**Matching a set maximum zone-centre phonon frequency without LO shift within a group of crystals of space group P4/mmm that contain oxygen**

Which of 13 crystals of space group P4/mmm that contain oxygen has a maximum zone-centre phonon frequency without LO shift of 706 cm⁻¹, within 9 cm⁻¹? The maximum zone-centre phonon frequency without LO shift is calculated with PET-OMat-S in UPET, one candidate at a time. Known bulk moduli of the candidates, from earlier calculations:

```
candidate	bulk modulus (GPa)
Sr2HfCrO6	157
SrMnNO2	101
Sr2ZrCrO6	153
CaFe2PbO6	132
SnPbSeO2	85
CsYHf2O6	161
ZrCdSeO2	90
Sr2TiCrO6	157
Sr2MnOsO6	128
La2NiGeO6	167
Sr2CrAgO4	97
TiTaPb2O6	172
Ba2NbFeO6	139
```

Among crystals of space group P4/mmm that contain oxygen, a higher bulk modulus has mostly gone with a higher maximum zone-centre phonon frequency without LO shift in earlier results, and the choice follows this. The first candidate is SrMnNO2, with a maximum zone-centre phonon frequency without LO shift of 554 cm⁻¹. The result is too low. Sr2ZrCrO6, with the higher bulk modulus of 153 GPa, follows and gives 759 cm⁻¹. By a straight line through the last two results, the target lies at a bulk modulus of about 140 GPa, so Ba2NbFeO6 (139 GPa) is next: 659 cm⁻¹. After three runs, the search ends without a match for 706 cm⁻¹. By the results and the guiding rule, the bulk modulus should fall between 139 GPa and 153 GPa. No untried candidate has a bulk modulus there. The nearest result was that of Ba2NbFeO6, at 659 cm⁻¹.